At which share of Ru replaced by Cu does the volume per atom of ScRu (CsCl type) come to 16.611 Å³, within 0.030 Å³? We answer this with calculations using PBE in GPAW. We restrict the calculations to the settings 0, 33.3, 66.7 and 100 %, since the setup admits no others.

We begin with a run at 33.3 %. It gives 16.672 Å³. This is too high, and one run does not show which way to go, so we make a second run at 100 %. It gives 17.316 Å³. The last step goes the wrong way, so we move to 0 %, on the other side. It gives 16.521 Å³. Between the adjacent settings 0 % and 33.3 % the result passes the target of 16.611 Å³, but neither value is close enough. The best available is 33.3 %, which gives 16.672 Å³. A linear estimate puts the target at about 20 %.

The following table records each run in the sequence in which it takes place.

```
share replaced (%)  volume per atom (Å³)
33.3                              16.672
100                               17.316
0                                 16.521
```